The task is to find the biaxial strain in the (0001) plane that puts the minimum direct gap of Ba2TeS (R-3m) at 1.866 eV, with a tolerance of 0.009 eV. We calculate with WC, using FLEUR. The crystal structures were relaxed beforehand with r2SCAN, a different method from the one used here. The available settings are -1.5, -0.75, 0, +0.75 and +1.5 %. There are no runs at any other setting.

We start at -0.75 %. That gives 1.816 eV.

Too low, and one run alone gives no direction. At 0 % the result is 1.860 eV.

That is close enough to 1.866 eV, within the tolerance, so the search ends after two runs.